The goal is to find the biaxial strain in the (001) plane that brings the volume per atom of Sr2CaRuO6 (I4/m) to 13.257 Å³, with a tolerance of 0.020 Å³. Each run is an r2SCAN calculation in the unnamed plane-wave code. In this exercise, calculations are limited to -2.4, -1.6, -0.8 and 0 %.

The first run, at 0 %, gives 13.544 Å³.

We move to −1.6 %, since the value so far is too high and stretching a crystal usually gives it more volume. This run gives 13.266 Å³.

We are within the tolerance now, so the search stops here after two runs.